# Picking one of the crystals that contain lead by its band gap

The search runs over 15 crystals that contain lead. The target band gap is 2.07 eV, within 0.10 eV. One candidate at a time gets a rev-vdW-DF2 calculation in VASP 6.6.1.

The table below lists the formation energy for each candidate. These values come from earlier calculations.

| candidate | formation energy (eV/atom) |
|---|---|
| PbICl (Pnma) | -1.140 |
| ZrPbBr6 (P312) | -1.482 |
| Si3Ge2PbC2 (R3m) | 0.210 |
| HfPbAsN (P3m1) | -0.554 |
| ZnSiPb2O5 (P3m1) | -1.258 |
| HgPbSe2 (P-6m2) | -0.103 |
| AlPbTe (R-3m) | -0.037 |
| SnPb2O3 (P2_1/m) | -1.322 |
| HgPbSeS (P3m1) | -0.244 |
| Ge2Sn2Pb3C3 (P3m1) | 0.945 |
| HgPb2I6 (P3m1) | -0.790 |
| SnPb4Te4Se (R3m) | -0.408 |
| PbBi4Te7 (P-3m1) | -0.256 |
| HgPbSe2 (Cm) | -0.222 |
| Ge3PbSe2S2 (Imm2) | -0.339 |

For crystals that contain lead, a higher formation energy mostly goes with a smaller band gap. That is what earlier results show. So it guides which candidate we pick. We start with Si3Ge2PbC2. The result is 0.00 eV. Too low. We move to SnPb2O3, whose formation energy is lower at -1.322 eV/atom. That gives 0.52 eV. That is too low. So we want a crystal whose formation energy is lower. We take ZrPbBr6, with a formation energy of -1.482 eV/atom. It gives 2.55 eV. Let me write down the range: -1.482 eV/atom to -1.322 eV/atom. That is where the formation energy of the crystal we want should fall, given the rule and the results so far. Next to it go the untried candidates. None of them fits inside the range. The search closes after three runs, with ZrPbBr6 nearest at 2.55 eV.